For Zn4Cd2Te3S3 (Cm), the share of Te replaced by Se is sought that gives a volume per atom of 24.0 Å³, with a tolerance of 0.2 Å³. All runs use PBE in the unnamed plane-wave code. No setting other than 0, 33.3, 66.7 and 100 % can be used in the runs.

An initial run at 100 % returns 23.7 Å³.
Since the result at the extreme setting was already too low, the search continues on the one remaining side with 66.7 %, which gives 24.6 Å³.
No setting meets the tolerance. The target of 24.0 Å³ lies between the results for the neighbouring settings 66.7 % and 100 %, but neither result is close enough. The nearer is 100 %, with 23.7 Å³. A straight line between the two results reaches the target at about 89 %.